## Finding the number of layers that gives SnO (P4/nmm) a chosen minimum direct gap

At which number of layers does the minimum direct gap of SnO (P4/nmm) come to 2.2 eV, within 0.1 eV? We answer this with PBE+D3(BJ) calculations in VASP 6.6.1. We can run the calculation at 1, 2, 3 and 4 layers, and at no other setting.

The search begins at 1 layer. This gives 3.1 eV. An extreme setting was tried first. The value there is too high. Only one direction is left open. Setting 3 layers is run next. It yields 1.9 eV. The target lies between the results at 1 layer and 3 layers. So the next run is at 2 layers, between them. It gives 2.2 eV. The result is close enough to 2.2 eV. No further run is needed.